# Matching a wanted linear thermal expansion coefficient at 300 K within a set of crystals of space group Pm-3m

The search covered 17 crystals of space group Pm-3m, and the aim was a linear thermal expansion coefficient at 300 K of 16.49 ×10⁻⁶/K, within 1.00 ×10⁻⁶/K. The linear thermal expansion coefficient at 300 K was obtained for each candidate in turn with PBEsol in Quantum ESPRESSO 7.5.

For each candidate, the bulk modulus was available from previous calculations, as the table shows.

```
candidate  bulk modulus (GPa)
Rb4I3Br                 11.61
Sc4SeS3                105.55
Ca3MgS4                 64.49
Sr3CaO4                 98.31
KNa3Br4                 19.56
KNa3I4                  15.61
SrPb3Te4                42.74
CsK3I4                  11.05
La4PTe3                 66.85
KNa3F4                  42.55
Sn3PbSe4                57.49
Li3AgCl4                40.97
NiIr3Si8               188.07
Ti3AlC                 163.48
KNa3Cl4                 23.39
Sc3TlB                  82.14
Rb3KF4                  30.12
```

Earlier results for crystals of space group Pm-3m had shown that those with a higher bulk modulus mostly had a smaller linear thermal expansion coefficient at 300 K, and this guided the choice.

Starting with KNa3Br4, the calculation gave 43.60 ×10⁻⁶/K.

The result exceeded the target, and a candidate with a higher bulk modulus was chosen, Sc4SeS3 at 105.55 GPa. This gave 13.31 ×10⁻⁶/K.

By a linear estimate through the last two results, the target lay at a bulk modulus of about 96.52 GPa. Of those not yet calculated, Sr3CaO4, at 98.31 GPa, came closest. It gave 16.97 ×10⁻⁶/K.

This crystal matched the target, and the search was complete after three runs.